The band gap of Al2AsP (R3m) depends on the biaxial strain in the (0001) plane. We seek the setting that gives 1.28 eV, within 0.01 eV, using calculations with PBE in ABINIT 10.8.3. All structures entered the calculations in the form obtained from an earlier relaxation with PBEsol. Calculations are available only at the following settings: -1, -0.5, 0, +0.5 and +1 %.

At 0 %, the initial run gives 1.38 eV. This value is too high. One run alone cannot show which way to go, so we next calculate at +1 %, with the result 1.45 eV.

From a linear estimate based on the last two runs, the target should be reached at about -1.43 %. The run at -1 %, the nearest possible setting, gives 1.28 eV. This lies within the tolerance of the target, and the search ends here after three runs.